Search over biaxial strain in the (100) plane for a prescribed in-plane stress of ZrP2S6 (Fdd2)

Target: in-plane stress of ZrP2S6 (Fdd2) equal to 0.9 GPa, tolerance 0.1 GPa. Variable: biaxial strain in the (100) plane. Method: PET-MAD-S 1.6. Program: UPET 0.3.1. Runs are available only at the following settings: -2.4, -1.2, +1.2 and +2.4 %.

Starting at -1.2 %, the result is -0.5 GPa. The current result is too low. It is known that more stretching needs more tensile stress. Accordingly, +2.4 % is chosen next. Result: 0.9 GPa. The result agrees with the target of 0.9 GPa within the tolerance. The search is complete after two runs.